To find the biaxial strain in the (0001) plane at which Hf2Se3S (P3m1) has a mean nearest-neighbour distance of 2.619 Å (within 0.001 Å), I ran a series of PBE+D3(BJ) calculations with the unnamed plane-wave code. The choice is restricted to -1.5, -1, -0.5 and 0 %, since those are the only settings at which runs can be made.

The first run, at 0 %, gives 2.626 Å. At this point the result is too high. We know that stretching a crystal usually moves its atoms apart, so the search moves to -0.5 %, and that run gives 2.623 Å. A linear estimate from the last two results points to roughly -1.17 %. Running at -1 %, the nearest setting to that, gives 2.619 Å. So -1 % is the answer, giving 2.619 Å, and the search needed three runs.